The question was which of 10 crystals that contain sulfur reaches a minimum direct gap of 1.28 eV within 0.08 eV, and we answered it by calculating one candidate at a time with PBE in GPAW. Before the calculations, the structures were relaxed with a different method, PBEsol.

We already had the mean atomic mass of each candidate, listed here.

| candidate | structure | mean atomic mass (u) |
|---|---|---|
| AlGaAg2S4 | I-4 | 55 |
| YAgSO | P3m1 | 61 |
| ZnS | zinc blende | 49 |
| K2Hg3Ge2S8 | C2 | 72 |
| Zn3Pb3SeS5 | P3m1 | 88 |
| Pb8Te7S | Pmmm | 161 |
| MgZn5Te2S4 | P3m1 | 61 |
| KHSO4 | P2_1/c | 19 |
| Cd4TeSeS2 | Pm | 90 |
| NaY3TeSeS3 | P-6 | 66 |

Earlier results for crystals that contain sulfur show that those with a higher mean atomic mass mostly have a smaller minimum direct gap, which guides the choice among these candidates. The search began with K2Hg3Ge2S8, with a result of 2.10 eV. This is too high, so we turned to a crystal with a higher mean atomic mass: Cd4TeSeS2, whose mean atomic mass is 90 u, gives 0.32 eV. A straight line through the last two results puts the target at a mean atomic mass of about 80 u. Of the remaining candidates, Zn3Pb3SeS5 (88 u) comes nearest, and it gives 1.26 eV. This is within the tolerance, so the crystal sought has been found after three runs.